Calculations with PBE in SIESTA 5.4.2 are used to locate the strain along [001] under uniaxial stress at which LuAuSn (half-Heusler) has a volume per atom of 24.64 Å³, within 0.01 Å³. Calculations are available only at -1.6, -0.8, 0, +0.8 and +1.6 %.

The initial run is made at +0.8 % and gives 24.76 Å³. It is known that stretching a crystal usually gives it more volume. Given a result that is too high, the search continued with 0 %, which gave 24.70 Å³. A straight line through the previous two results crosses the target at about -0.80 %. Taking the nearest available setting, -0.8 %, yields 24.64 Å³. With this result inside the tolerance, the search is complete.